Selection of crystals that contain thallium by density

Which of 9 crystals that contain thallium has a density of 7.8 g/cm³, within 0.1 g/cm³? The density is calculated for one candidate at a time with PBE in VASP. The table lists the known mean atomic mass of every candidate.

```
candidate,structure,mean atomic mass (u)
Tl2Ru,I4/mmm,169.9
TlCuI3,cubic perovskite,129.7
RbTlS,R3m,107.3
SrTlB6,P4/mmm,44.6
CsTl3,Cu3Au type,186.5
TlI2,I4/mmm,152.7
BaTl4S4,P6mm,120.3
Tl2Se,antifluorite,162.6
LaTlS2,P4/mmm,101.9
```

The choice is guided by earlier results for crystals that contain thallium, in which the density is mostly higher where the mean atomic mass is higher.

The first candidate, SrTlB6, gives a density of 5.0 g/cm³.

Since the value is too low, LaTlS2 follows, with its higher mean atomic mass of 101.9 u. The result is 6.2 g/cm³.

The last two results, joined by a straight line, point to a mean atomic mass near 178.3 u. Among those left, CsTl3 at 186.5 u is closest, and it gives 7.8 g/cm³.

The search ends here, as this crystal fulfils the requirement.